## Single layers with a target ionisation energy: a computational search

Among 8 single layers, we seek one with an ionisation energy of 4.952 eV within 0.050 eV. The ionisation energy is calculated for one candidate at a time with revPBE in GPAW. All calculations were performed on structures previously relaxed at the PBE+D3(BJ) level. For each candidate, the band gap has been determined in earlier calculations. These values are collected below.

| candidate | band gap (eV) |
|---|---|
| WSe2 | 1.653 |
| ZrSeS | 0.849 |
| MoS2 | 1.770 |
| Hf2TiSnS8 | 0.603 |
| ZrHf3S8 | 1.196 |
| HfTiN2Cl2 | 1.063 |
| ZrSnS4 | 0.233 |
| WMoSe4 | 1.517 |

Earlier results for single layers show that those with a larger band gap mostly have a lower ionisation energy. This tendency guides the choice of candidates. Calculation of the ionisation energy of WMoSe4, the first candidate, gives 5.073 eV. With the result too high, WSe2 is selected for its larger band gap (1.653 eV). Its calculated value is 4.959 eV. With this result, the desired crystal has been found after two runs in total.